Among 14 point defects in crystals that contain scandium, which one has a defect formation energy of 3.2 eV to within 0.4 eV? I find out by calculating candidates one by one with PBEsol, in VASP.

I list the outward shift of the neighbours of each candidate as found in earlier calculations.

| candidate | crystal structure | defect | mean outward shift of neighbours (Å) |
|---|---|---|---|
| Sc2Ni2BiSb | R3m | Sb-on-Sc antisite (10-fold site), cell of 24 atoms | 0.0 |
| YScO3 | R3c | Y vacancy, cell of 29 atoms | 0.3 |
| Sc4InN5 | C2/m | Sc vacancy (site 2 of 2), cell of 29 atoms | 0.2 |
| YScAlN3 | P3m1 | Y vacancy, cell of 23 atoms | 0.1 |
| ScNbSi2O8 | I-4m2 | Nb-on-Si antisite (site 1 of 2), cell of 36 atoms | 0.2 |
| Sr2Sc2As2C | P-6m2 | Sr vacancy, cell of 27 atoms | 0.1 |
| Sc2InN3 | C2/m | N vacancy (site 2 of 4), cell of 23 atoms | 0.0 |
| YSc2N3 | P2/m | Y-on-Sc antisite (site 1 of 3), cell of 24 atoms | 0.1 |
| Sc3GaN4 | P-43m | Sc vacancy, cell of 31 atoms | 0.3 |
| ScGaCu2O4 | P-3m1 | Ga vacancy, cell of 31 atoms | 0.2 |
| ScAlGa2N4 | P-42m | Al-on-Ga antisite, cell of 32 atoms | -0.1 |
| Y2Sc2InN5 | Cm | In-on-Sc antisite (site 2 of 2), cell of 30 atoms | 0.1 |
| ScPtSb | half-Heusler | Pt vacancy, cell of 23 atoms | -0.1 |
| Sc2InNi2 | P4/mbm | Sc-on-In antisite, cell of 30 atoms | 0.0 |

Earlier results for point defects in crystals that contain scandium show that those with a larger outward shift of the neighbours mostly have a higher defect formation energy, and I use this to guide the choice.

I start with the Pt vacancy in ScPtSb and obtain 2.4 eV. The value falls short of the target. Next comes the Sb-on-Sc antisite in Sc2Ni2BiSb, with a larger outward shift of the neighbours of 0.0 Å, and it gives 3.0 eV. This crystal fits 3.2 eV, and it ends the search after two runs.